For Ta2ZnO6 (P4_2/mnm), we are looking for the thickness of a film with (001) faces that gives an electron affinity of 4.77 eV within 0.06 eV. Each run is an r2SCAN calculation in VASP. We can carry out the calculations at 4.6, 9.2, 13.7 and 18.3 Å, and at no other settings.

The first run, at 4.6 Å, gives 6.97 eV.

A value that is too high from the very end of the range narrows things down to one side. Our next run therefore used 9.2 Å, and it returned 4.75 eV. With that inside the tolerance, we can stop. The search used two runs altogether.